Calculations with r2SCAN in VASP 6.6.1 determine at which pressure the volume per atom of CuAgSn (I4mm) comes to 17.747 Å³ within 0.100 Å³. The available settings are limited to 0, 4, 8 and 16 GPa.

Our starting point is 4 GPa, with a result of 17.062 Å³.

The current value is too low. Since pressure lowers the volume per atom, the next run uses 0 GPa and gives 17.766 Å³.

The result meets the target of 17.747 Å³ within the tolerance, so the search stops after two runs.

Interpolating between the runs, we estimate that exactly 17.747 Å³ is reached at about 0.11 GPa.